### Finding the biaxial strain in the (001) plane that gives MnCoPt2B2 (Cm) a chosen maximum atomic spin moment

The task is to find the biaxial strain in the (001) plane at which MnCoPt2B2 (Cm) has a maximum atomic spin moment of 2.975 μB, within 0.020 μB, using PBEsol in VASP 6.6.1. The choice is limited to 0, +1.2, +2.4 and +3.6 %, since runs are possible only there.

A first run at 0 % yields 2.843 μB. Too low at the end of the range: the first run leaves only one side to search. Running +1.2 % next gives 2.925 μB. A straight line through the last two runs reaches the target at about +1.9 %. The nearest available setting, +2.4 %, gives 3.004 μB. The neighbouring settings +1.2 % and +2.4 % bracket the target of 2.975 μB, but neither result lies within the tolerance. The closest is +2.4 %, with 3.004 μB. A straight line between the two results reaches the target at about +2.0 %.